## Setting the mean nearest-neighbour distance of B7P3N4 (R3m) through the choice of biaxial strain in the (0001) plane

At which biaxial strain in the (0001) plane does the mean nearest-neighbour distance of B7P3N4 (R3m) reach 1.649 Å, within 0.001 Å? PBEsol calculations in VASP answer this. Only -1.5, -0.75, 0, +0.75 and +1.5 % are available as settings for the runs.

We start at 0 % and obtain 1.655 Å. The value so far is too high. Since stretching a crystal usually moves its atoms apart, the next setting is -1.5 %, which gives 1.649 Å. The result is close enough to 1.649 Å, and the search ends here.